**A search for a target volume per atom of CoPd (R-3m) by adjusting the strain along [0001] under uniaxial stress**

At which strain along [0001] under uniaxial stress does the volume per atom of CoPd (R-3m) come to 13.422 Å³, within 0.009 Å³? This is answered with calculations using PET-OMat-S in UPET 0.3.1. The choice is limited to 0, +0.75, +1.5 and +2.25 %, because runs were possible only at these settings.

At +1.5 %, the first calculation gives 13.476 Å³. Up to this point the value was too high. It is known that stretching a crystal usually gives it more volume, so the search moved to +0.75 % and obtained 13.419 Å³. This is within the tolerance, so the search ended after two runs.